Tuning the mean nearest-neighbour distance of Ir3W (P6_3/mmc) by thickness of a film with (10-11) faces

Ir3W (P6_3/mmc): which thickness of a film with (10-11) faces gives a mean nearest-neighbour distance of 2.6129 Å, to within 0.0020 Å? Calculations with r2SCAN in the unnamed code should answer this. Possible settings for the runs: 6.4, 9.7, 12.9 and 16.1 Å only.

Starting at 9.7 Å gives 2.6306 Å. The value is too high, but a single run gives no direction. Tried 6.4 Å next and got 2.6127 Å. This is close enough to 2.6129 Å, so the search ends here, after two runs.